Runs with r2SCAN+rVV10 in the unnamed plane-wave code are made on 10 crystals of four elements, one candidate at a time, to find one with a transverse speed of sound of 3.132 km/s to within 0.090 km/s. The table below gives the mean nearest-neighbour distance of every candidate, taken from earlier calculations.

```
candidate           mean nearest-neighbour distance (Å)
YScAl2O6 (R3)                                     1.965
ZrTiPb2O6 (P4mm)                                  2.036
Sr2SiN2Cl2 (C2/m)                                 2.253
CdSn2Se2S (P3m1)                                  2.868
GaInCu2Se4 (I-42m)                                2.429
Ba3BPO3 (P6_3/mmc)                                2.138
YSc2AlO6 (R3)                                     1.995
AlInCu2O4 (P-3m1)                                 1.892
In6SbAs2P3 (P31m)                                 2.591
ScAlCu2O4 (P-3m1)                                 1.878
```

Earlier results for crystals of four elements show that those with a larger mean nearest-neighbour distance mostly have a lower transverse speed of sound, which guides the choice here.

1. Starting with CdSn2Se2S: 2.031 km/s.
2. That is too low, so a crystal with a smaller mean nearest-neighbour distance is next: In6SbAs2P3, whose mean nearest-neighbour distance is 2.591 Å. It gives 2.352 km/s.
3. By a linear estimate the target sits at a mean nearest-neighbour distance of about 1.918 Å, so the next candidate is AlInCu2O4, with 1.892 Å, the nearest of those left. Result: 2.966 km/s.
4. Below target, hence a candidate with a smaller mean nearest-neighbour distance: ScAlCu2O4, with 1.878 Å, giving 3.517 km/s.

Search ended with nothing in range. To reach 3.132 km/s, the crystal would need a mean nearest-neighbour distance somewhere between 1.878 Å and 1.892 Å, judging by the results so far and the rule we have followed. No untried candidate falls there. Best result: 2.966 km/s, for AlInCu2O4.